Here the share of Al replaced by Ga is varied until the mean nearest-neighbour distance of LiAlO2 (R-3m) comes to 1.977 Å, allowing 0.004 Å either way. Each run is a PBEsol calculation in VASP. Only the following settings can be run: 0, 33.3, 66.7 and 100 %.

Starting at 0 %, the calculation gives 1.962 Å. The first run used a setting at one end of the range, and its value came out too low. That leaves only the settings on one side, so the next run uses 33.3 %. It gives 1.966 Å. The last step went the right way but not far enough, so the next run is at 66.7 %, further on. It gives 1.985 Å. Between the neighbouring settings 33.3 % and 66.7 % the result passes through 1.977 Å, but neither run lands within tolerance, so no setting qualifies. The nearest is 66.7 %, giving 1.985 Å. A linear estimate between the two places the target near 53 %.